# Tuning the strain normal to the plane of PbTiO3 (P4mm) by biaxial strain in the (001) plane

For PbTiO3 (P4mm), the biaxial strain in the (001) plane is adjusted until the calculated strain normal to the plane lies within 0.6 % of -2.7 %. All runs use LDA in CP2K 2026.2. Calculations are available only at the following settings: -3, -1.5, +1.5 and +3 %.

A first calculation at -1.5 % returns 4.3 %. The current result is too high, and a crystal that is stretched in a plane usually gets thinner across it. The search therefore moves to +1.5 %. Result: -2.6 %. The tolerance is met, and no further runs are needed. The search took two runs.